**Target band gap within a set of crystals that contain aluminium**

Among 14 crystals that contain aluminium, one is sought whose band gap equals 0.77 eV to within 0.10 eV. Calculations with AM05 in VASP 6.6.1 are made for a single candidate at a time. Structural relaxation was carried out separately, with PBEsol, before the present calculations were run. The mean atomic mass is already known for every candidate and is listed below.

| candidate | structure | mean atomic mass (u) |
|---|---|---|
| AlSb4As3P2 | I-4m2 | 80.07 |
| ZrHfAl3C4 | P-6m2 | 44.30 |
| AlIn2BN4 | Cm | 40.43 |
| ScAl2GaInN5 | Cm | 35.35 |
| Ti2AlMo | Heusler | 54.67 |
| AlGaIn2Sn8P4 | P-6m2 | 87.50 |
| YAlGa2As4 | Pm | 69.38 |
| Na2Al3AgO6 | C2/c | 27.57 |
| AlGa | CsCl type | 48.35 |
| Al5Ga5C6N2 | P3m1 | 32.42 |
| Sc3Al2InN6 | C2/m | 32.31 |
| ScAl2N3 | P6_3mc | 23.49 |
| Al2AsP | P3m1 | 39.96 |
| AlGaO3 | R3c | 28.94 |

In earlier work on crystals that contain aluminium, those with a higher mean atomic mass were mostly found to have a smaller band gap. Candidates are picked with this in mind.

Na2Al3AgO6 is taken first, and its band gap is 2.13 eV.

This is too high, so a crystal with a higher mean atomic mass comes next: ZrHfAl3C4, whose mean atomic mass is 44.30 u. It gives 0.00 eV.

A straight line through the two most recent results gives an estimated mean atomic mass of 38.25 u for the target. Al2AsP, whose mean atomic mass of 39.96 u is the nearest available, gives 1.66 eV.

Linear estimate from the last two results: mean atomic mass about 42.29 u. Closest remaining candidate: AlIn2BN4, at 40.43 u. Result: 0.69 eV.

This is the crystal that was sought, and the search ends here.